Identifying one of the crystals that contain manganese with a specified density

The task is to find which of 16 crystals that contain manganese has a density of 7.90 g/cm³, within 0.30 g/cm³. The density is calculated for one candidate at a time with PBE in VASP.

As a guide, the mean atomic mass of each candidate is tabulated below.

```
candidate            mean atomic mass (u)
MnCoNiPb (F-43m)                       95
Mn2BrN (R-3m)                          51
NdMn6Si3Ge3 (P3m1)                     60
Mn2SeS (R-3m)                          55
Mg2MnB6 (C2/m)                         19
Sr3HfMn2O9 (P4/mmm)                    46
MnIn2FeO6 (R3)                         44
MnNiBi2 (P-3m1)                       133
Mn6AlSn (P-6m2)                        59
Mg2MnIn (Heusler)                      55
MnNiO2 (P4/mmm)                        36
Mn2NiAuBi2 (R3m)                      131
MnRu3 (Pmmm)                           90
MnGeS2 (C2/m)                          48
PrMn2Ge2C (P4/mmm)                     68
MnHg5Te4Se2 (Cm)                      144
```

Earlier results for crystals that contain manganese show that those with a higher mean atomic mass mostly have a higher density. This trend guides the choice of candidates here.

1. The first calculation, for Mg2MnIn, yielded 4.51 g/cm³.
2. The value lies below the target. The next calculation was for MnCoNiPb, which has a higher mean atomic mass (95 u), and the result was 10.75 g/cm³.
3. A linear estimate from the last two results placed the target at a mean atomic mass of about 77 u. The nearest candidate left was PrMn2Ge2C (68 u), which gave 7.84 g/cm³.

The result matches the target of 7.90 g/cm³, so this is the crystal that was looked for. The search took three runs.